Finding a crystal with a chosen formation energy among crystals of space group R32

Using r2SCAN in the unnamed plane-wave code, we calculate the formation energy of 13 crystals of space group R32 one after the other until one of them comes within 0.1000 eV/atom of −1.7077 eV/atom. The table below gives the mean nearest-neighbour distance for each candidate, taken from earlier calculations.

| candidate | mean nearest-neighbour distance (Å) |
|---|---|
| VMo2N3 | 2.12 |
| Ta2VN3 | 2.17 |
| W5Mo3 | 2.60 |
| Ga3InO6 | 1.95 |
| TaMo2N3 | 2.19 |
| LaLuAl2O6 | 1.98 |
| SrSc2TiO6 | 1.96 |
| Ag5Sn | 2.94 |
| InAg5 | 2.92 |
| ScAlO3 | 1.95 |
| ZnSnO3 | 2.03 |
| TaW2N3 | 2.20 |
| Ni5Sn | 2.51 |

For crystals of space group R32, earlier calculations show that the formation energy is mostly higher where the mean nearest-neighbour distance is larger. We made use of this trend when choosing candidates.

For W5Mo3, the first candidate, the calculated formation energy is 0.1011 eV/atom. Too high, so we move to a smaller mean nearest-neighbour distance. The candidate VMo2N3 has 2.12 Å and gives −0.7507 eV/atom. The result is above the target. We therefore pick Ga3InO6, whose mean nearest-neighbour distance is smaller at 1.95 Å, and obtain −1.9846 eV/atom. A straight-line estimate through the latest two results gives a mean nearest-neighbour distance of about 1.99 Å. Of the candidates not yet calculated, LaLuAl2O6 lies nearest, at 1.98 Å, and yields −3.5600 eV/atom. The result for LaLuAl2O6 moved away from the target, against the rule of thumb, so the mean nearest-neighbour distance is not all that counts. We continue the search. Since the value is too low, the next choice is ZnSnO3, with a larger mean nearest-neighbour distance of 2.03 Å. Its result is −1.7151 eV/atom. This is within the tolerance of the target value, so this crystal is the one we wanted and no further candidates need to be checked.